At which pressure does the lattice parameter c of CuO (P4_2/mmc) come to 5.1701 Å, within 0.0007 Å? To answer this, PBE calculations are run in GPAW 26.7.0 at several settings. No run can be made at settings other than 0, 2, 4, 6 and 8 GPa.

The first run, at 0 GPa, gives 5.1781 Å.

Because pressure usually shortens the lattice parameters, and the value so far is too high, the workflow moves to 2 GPa. This run gives 5.1733 Å.

From the last two runs, a linear estimate puts the target at about 3.3 GPa. The run is made at 4 GPa, the nearest available setting, and gives 5.1696 Å.

The search is complete after three runs, because this value is within the tolerance.